At which share of Ge replaced by Si does the lattice parameter a of ZnGeN2 (Pna2_1) reach 5.20 Å, within 0.01 Å? We answer this with LDA calculations in VASP. The available settings are 0, 25, 50, 75 and 100 %. No other settings can be run.

First run: 50 %, giving 5.30 Å. The result is above the target. A single run cannot tell the direction, so the next one is at 0 %. It gives 5.40 Å.

The linear estimate is about 100 %. We use 100 %, the nearest setting, and obtain 5.21 Å. The result meets the tolerance. We stop here.